Targeting a given formation energy within crystals that contain gallium

Among 11 crystals that contain gallium, a crystal with a formation energy of -1.724 eV/atom, within 0.060 eV/atom, was sought. The formation energy was calculated for one candidate at a time with MACE-MPA-0 in MACE. Earlier calculations give the following values of the volume per atom for the candidates.

<table>
<tr><th>candidate</th><th>structure</th><th>volume per atom (Å³)</th></tr>
<tr><td>GaInBi2O6</td><td>P-6m2</td><td>14.728</td></tr>
<tr><td>GaIn3As3N</td><td>Pmm2</td><td>24.110</td></tr>
<tr><td>Ga3InSb3P</td><td>Cm</td><td>28.978</td></tr>
<tr><td>GaGeSbSe4</td><td>I-4m2</td><td>24.503</td></tr>
<tr><td>Ga3SbAs2</td><td>P3m1</td><td>25.707</td></tr>
<tr><td>GaIn5N6</td><td>Pmm2</td><td>15.354</td></tr>
<tr><td>ScAlGa2O6</td><td>P4/mmm</td><td>12.077</td></tr>
<tr><td>AlGa7C2O8</td><td>P1</td><td>13.869</td></tr>
<tr><td>Al2Ga2InAs5</td><td>Cm</td><td>24.620</td></tr>
<tr><td>AlGaIn3P5</td><td>Cm</td><td>24.210</td></tr>
<tr><td>Al2GaIn3Sb6</td><td>P-4m2</td><td>32.825</td></tr>
</table>

The choice of candidates relied on earlier results for crystals that contain gallium, in which the formation energy is mostly higher where the volume per atom is larger.

The search starts with Al2GaIn3Sb6, which gives -0.136 eV/atom. To lower the result, a candidate with a smaller volume per atom was selected: GaIn5N6, with 15.354 Å³. It gives -0.023 eV/atom. GaIn5N6 moved the result away from the target. The volume per atom thus does not fully govern the outcome, and the search was continued. To lower the result, a candidate with a smaller volume per atom was selected: ScAlGa2O6, with 12.077 Å³. It gives -1.699 eV/atom. This crystal meets the criterion, and the search stops here.